Setting the density of CrFeO3 (R32) by biaxial strain in the (11-20) plane

Target: a density of 4.87 g/cm³, within 0.01 g/cm³, for CrFeO3 (R32). Setting varied: biaxial strain in the (11-20) plane. Method: PET-OMat-S in UPET. Calculations are available only at 0, +0.75, +1.5 and +2.25 %.

Starting at 0 %, the value is 4.96 g/cm³.

The value so far is too high. Since stretching a crystal usually lowers its density, the next run uses +0.75 %, which gives 4.91 g/cm³.

By a linear estimate the target lies at about +1.35 %. The run at +1.5 %, the nearest setting, gives 4.87 g/cm³.

This is within the tolerance, so the search ends.